Target mean nearest-neighbour distance within crystals that contain hafnium

The question is which of 14 crystals that contain hafnium has a mean nearest-neighbour distance of 2.171 Å, within 0.030 Å. The mean nearest-neighbour distance is calculated for one candidate at a time with LAK in VASP 6.6.1. The following table lists each candidate with its mean atomic mass.

| candidate | structure | mean atomic mass (u) |
|---|---|---|
| HfSiC2 | P-4m2 | 58 |
| LaHfNO2 | Pmma | 73 |
| BaHf2PbO6 | P4/mmm | 80 |
| HfIr3 | Cu3Au type | 189 |
| HfZnP2 | R3m | 76 |
| HfTi4NbN6 | P3m1 | 46 |
| HfGeO3 | R3m | 60 |
| HfWN2 | P-6m2 | 98 |
| ZrHf2MoO8 | P-42m | 56 |
| Zr2HfNbSi4 | Pmm2 | 71 |
| KScHf2O6 | Amm2 | 54 |
| HfNiGe | half-Heusler | 103 |
| Hf2InC | P6_3/mmc | 121 |
| HfBe2 | P6/mmm | 66 |

Earlier results for crystals that contain hafnium show a trend. Those with a higher mean atomic mass mostly have a larger mean nearest-neighbour distance. This guides the choice of candidate.

The calculation for HfNiGe comes first. Its mean nearest-neighbour distance is 2.546 Å. This is above the target. The next candidate should have a lower mean atomic mass. The choice is HfTi4NbN6 (46 u), which gives 2.163 Å. This crystal is the one that was looked for.